At which share of Zr replaced by Hf does the density of ZrSe2 (CdI2 type) reach 6.16 g/cm³, within 0.10 g/cm³? You answer this with PBE+D3(BJ) calculations in the unnamed code. Only the settings 0, 25, 50, 75 and 100 % are available for runs.

You start at 0 % and obtain 5.66 g/cm³. The first value is too low, and the setting behind it already lies at the edge of the range. The remaining candidates all lie on one side, and 25 % comes next. It yields 6.16 g/cm³. That meets the target within the tolerance. The search ends here, after two runs.